# Searching crystals of four elements for a chosen maximum zone-centre phonon frequency without LO shift

Which of 11 crystals of four elements has a maximum zone-centre phonon frequency without LO shift of 572.70 cm⁻¹, within 20.00 cm⁻¹? To answer this, we calculate the maximum zone-centre phonon frequency without LO shift with PBEsol in the unnamed code, one candidate at a time.

Each candidate's bulk modulus has been calculated before, and the values are summarised below.

```json
[
  {"candidate": "Al3Ga2InSb6", "structure": "Pm", "bulk modulus (GPa)": 51.04},
  {"candidate": "TiAl2NiCu4", "structure": "Pmmm", "bulk modulus (GPa)": 149.57},
  {"candidate": "CdPbAsP", "structure": "Cc", "bulk modulus (GPa)": 52.53},
  {"candidate": "SrAgBiSe3", "structure": "P2_1/m", "bulk modulus (GPa)": 43.55},
  {"candidate": "Mg2GaCuSe4", "structure": "I-42m", "bulk modulus (GPa)": 57.33},
  {"candidate": "ZrHfTi4N6", "structure": "C2/m", "bulk modulus (GPa)": 284.03},
  {"candidate": "GaInCdTe4", "structure": "I-4", "bulk modulus (GPa)": 28.97},
  {"candidate": "Y2ScAg3O6", "structure": "C2/m", "bulk modulus (GPa)": 122.78},
  {"candidate": "LiTa2AgO6", "structure": "R3", "bulk modulus (GPa)": 134.70},
  {"candidate": "ZrHfGe2O8", "structure": "I-4", "bulk modulus (GPa)": 227.27},
  {"candidate": "Ta2WMoC4", "structure": "Pmm2", "bulk modulus (GPa)": 345.91}
]
```

In earlier results for crystals of four elements, the bulk modulus and the maximum zone-centre phonon frequency without LO shift have mostly risen together, so that a higher bulk modulus usually means a higher maximum zone-centre phonon frequency without LO shift. We follow this pattern when choosing the next candidate.

Our first choice is Al3Ga2InSb6, and its maximum zone-centre phonon frequency without LO shift turns out to be 319.11 cm⁻¹. As the value falls short of the target, a crystal with a higher bulk modulus is chosen next. This is TiAl2NiCu4, at 149.57 GPa, and the result is 406.19 cm⁻¹. A linear estimate from the two most recent results suggests a bulk modulus of roughly 337.97 GPa. The closest candidate left is Ta2WMoC4, at 345.91 GPa, which yields 649.25 cm⁻¹. Joining the last two results with a straight line points to a bulk modulus near 284.07 GPa. The closest remaining candidate is ZrHfTi4N6, at 284.03 GPa, which yields 584.37 cm⁻¹. With this result the search ends: this crystal is the one that was looked for.